Calculations with r2SCAN, performed in VASP 6.6.1 for one candidate at a time, are used to find which of 9 crystals of three elements has an effective hole mass of 1.186 mₑ to within 0.050 mₑ.

The minimum direct gap of each candidate is known from earlier calculations and is listed below.

```
candidate  structure  minimum direct gap (eV)
Y5Al3N8         C2/m                      1.5
K3SbSe4          R3c                      1.8
Si6GeC5         P31m                      1.9
KInTe2        I4/mcm                      1.6
Y2GeTe4        I-4m2                      0.8
CaGe6N8         Imm2                      3.7
K3BiCl6        Fm-3m                      4.5
Sr2PbO4       I4/mmm                      2.2
NiCO3           R-3c                      3.0
```

Among crystals of three elements, a larger minimum direct gap has in earlier results mostly gone with a larger effective hole mass, and the selection is guided accordingly.

For Y2GeTe4, the first candidate, the effective hole mass comes out as 0.441 mₑ.

Since the result is too low, the search moves to a larger minimum direct gap. The candidate Sr2PbO4, whose minimum direct gap is 2.2 eV, gives 0.915 mₑ.

Drawing a straight line through the two most recent results, one expects the target at a minimum direct gap of roughly 3.0 eV. Among those left, NiCO3 (3.0 eV) is nearest, and its result is 1.719 mₑ.

The screening stops here without a result. Taken together, the computed values and the selection rule indicate a minimum direct gap between 2.2 eV and 3.0 eV for the wanted crystal, and none of the candidates still untried lies in that range. The value closest to the target of 1.186 mₑ was 0.915 mₑ, obtained for Sr2PbO4.